At what thickness of a film with (010) faces does the mean nearest-neighbour distance of Ta2NbCN2 (Amm2) reach 2.01 Å, to within 0.01 Å? We answer this with calculations using PBE in Quantum ESPRESSO. Calculations are possible at 4.6, 9.2, 13.8 and 18.5 Å, but not at any setting in between.

At 13.8 Å, the first calculation gives 2.07 Å. The value is too high. A second run, at 9.2 Å, is needed to see which direction helps, and it gives 2.06 Å. The direction was right but the step too short, so we continue to 4.6 Å, which gives 2.01 Å. The target of 2.01 Å is met within the tolerance, and the search ends here.